At which biaxial strain in the (0001) plane does the density of Zn2TeS (R3m) come to 4.82 g/cm³, within 0.01 g/cm³? This is determined from PBE calculations carried out in SIESTA. Calculations can be carried out only at 0, +0.75, +1.5 and +2.25 %.

Starting at 0 %, the calculation returns 4.93 g/cm³. The current value is too high. It is known that stretching a crystal usually lowers its density. The search therefore moves to +0.75 %, which yields 4.88 g/cm³. A straight line through the last two runs reaches the target at about +1.65 %. The nearest available setting, +1.5 %, gives 4.83 g/cm³. The result is within the tolerance, so the search is complete after three runs.